Question: which biaxial strain in the (001) plane brings the band gap of LuV4AgO12 (P-1) to 1.48 eV, within 0.01 eV? Method: PBEsol in VASP 6.6.1. The choice of setting is limited to -1, -0.5, 0, +0.5 and +1 %.

The first calculation is done at 0 %. It gives 1.44 eV. The value is below the target. A second run at +0.5 % is needed to find the direction. It gives 1.48 eV. The search ends here, after two runs. The result is within the tolerance.